Goal: find, among 11 crystals of space group R32, a crystal whose minimum direct gap is 4.6 eV within 0.1 eV. Calculations use PBE in VASP, one candidate at a time. Structures were relaxed beforehand with PBEsol. Known mean atomic mass for all candidates:

```
candidate  mean atomic mass (u)
YSc2InO6                  38.96
BaZrAl2O6                 37.85
LaIn2BiO6                 67.35
SrHfAl2O6                 41.61
SrZrAl2O6                 32.88
LaLuIn2O6                 63.95
KLiTa2O6                  50.39
BaHfAl2O6                 46.58
LaIn2SbO6                 58.63
ScBiO3                    60.39
ScAlO3                    23.99
```

Earlier results for crystals of space group R32 show that those with a higher mean atomic mass mostly have a smaller minimum direct gap. This guides the choice among the candidates. For BaZrAl2O6, the first candidate, the calculated minimum direct gap is 3.2 eV. Since this falls short, a candidate with a lower mean atomic mass is chosen: ScAlO3 (23.99 u), which returns 4.6 eV. This is the crystal we were looking for, so the search stops here.